## Tuning the surface energy of VO2 (P4_2/mnm) by thickness of a film with (100) faces

For VO2 (P4_2/mnm), the thickness of a film with (100) faces is varied until the surface energy comes within 0.007 J/m² of 0.599 J/m², with each setting calculated in GPAW 26.7.0 at the PBE level. No setting other than 4.6, 6.9, 9.2 and 11.5 Å can be used in a run.

The search is started at 11.5 Å, where 0.465 J/m² is found. Because the first run was placed at the end of the available range and its value was too low, the search is restricted to the settings on one side. The next run uses 6.9 Å, and 0.550 J/m² is obtained. Since the last change brought the value closer but not yet to the target, a run at 4.6 Å, beyond the previous setting, is carried out and yields 0.600 J/m². The search therefore ends, the target of 0.599 J/m² having been reached within the tolerance after three runs.